A target mean nearest-neighbour distance among crystals that contain silicon

The search looks among 11 crystals that contain silicon for one with a mean nearest-neighbour distance of 1.94 Å, within 0.04 Å. Each candidate is calculated in turn with PBE in VASP.

The table lists the candidates with their known mean atomic mass.

```
candidate	structure	mean atomic mass (u)
Si4Ge5Sn	I-4m2	59
SiGe4PbN8	C2/m	46
Ni2WMoSi8	C222	52
Si2Ge2SN4O	Cm	31
Ni2Si3	P-3m1	40
Si8GeSnC10	C222	27
Ta3Si5Ge	C2	84
SiC	NiAs type	20
SiSn2CO8	C2	34
SiO2	Fddd	20
In2SiGeO7	Pm	40
```

In crystals that contain silicon, the mean atomic mass and the mean nearest-neighbour distance mostly rise together, as earlier results show. Those with a higher mean atomic mass thus tend to have a larger mean nearest-neighbour distance. This guided the search. The search begins with SiO2, which gives 1.62 Å. The value is too low. The search moves to a higher mean atomic mass. Ni2Si3, with 40 u, gives 2.34 Å. This is too high. A crystal with a lower mean atomic mass is next. This is Si8GeSnC10, with a mean atomic mass of 27 u. It gives 1.92 Å. The crystal meets the condition. The search took three runs.